## Which pressure puts the density of BaCaZr2O6 (P4/mmm) where we want it

At what pressure does BaCaZr2O6 (P4/mmm) reach a density of 5.476 g/cm³, to within 0.010 g/cm³? Calculations with rigid-ion Morse in LAMMPS 22 Jul 2025 can settle this. The choice is limited to 0, 2, 4 and 8 GPa, so any answer has to be one of those.

Starting at 0 GPa, the run gives 5.259 g/cm³. At this point the result is too low. The physics helps here: pressure raises the density. So 4 GPa is the sensible next step, and it returns 5.370 g/cm³. Drawing a straight line through the last two points puts the target near 7.8 GPa. The closest setting I can use is 8 GPa, and it gives 5.472 g/cm³. The result is within the tolerance around the target, which ends the search after three runs.

The table below lists every run from above in the order it was carried out.

| pressure (GPa) | density (g/cm³) |
|---|---|
| 0 | 5.259 |
| 4 | 5.370 |
| 8 | 5.472 |